## Which of the crystals of four elements has the wanted estimated Vickers hardness

One candidate at a time, PET-OMat-S+D3(BJ) calculations in UPET 0.3.1 give the estimated Vickers hardness of 9 crystals of four elements until one reaches 6.43 GPa, within 0.30 GPa. Below, the formation energy of each candidate, taken from earlier calculations.

```
candidate,formation energy (eV/atom)
Al2Ga9InN12 (P31m),-0.717
Ga3SbAsP (Imm2),-0.215
Ga2In3Sb2As3 (R3m),-0.114
Al4SbAsP2 (Pm),-0.351
Al3SbAsP (Cm),-0.315
Si3Ge2SnN8 (Pm),-0.600
InBSbP (R3m),0.120
AlGaInP3 (Cm),-0.369
Al3GaIn2Sb6 (C2),-0.044
```

For crystals of four elements, a higher formation energy has mostly come with a lower estimated Vickers hardness in earlier results, and the choice uses this.

To begin, Si3Ge2SnN8 was calculated. It gives 11.72 GPa.

Too high. A crystal with a higher formation energy comes next: Al3SbAsP, at -0.315 eV/atom. It gives 5.52 GPa.

A straight line through the last two results puts the target at a formation energy of about -0.357 eV/atom. Closest among those left is Al4SbAsP2 (-0.351 eV/atom), which gives 5.37 GPa.

Against the tendency, Al4SbAsP2 landed further from the target. Clearly formation energy alone does not decide. To bring the value up, the next candidate has a lower formation energy: AlGaInP3 (-0.369 eV/atom). It returns 6.15 GPa.

Done in four runs: this crystal is the one that was looked for.